I wanted to find the biaxial strain in the (001) plane at which GaInAsP (Cm) has a strain normal to the plane of -2.124 %, give or take 0.200 %, and used PBE in VASP 6.6.1 to get there. For this I'm restricted to runs at -3, -1.5, +1.5 and +3 %.

I started at -1.5 % and got 1.168 %. The current value is too high. I went to +1.5 % because a crystal that is stretched in a plane usually gets thinner across it, and that run returned -1.131 %. A linear estimate from the last two runs gives roughly +2.8 %, so the next run was at +3 %, the closest I can do, with -2.217 %. This is close enough to -2.124 %, so no further runs were needed.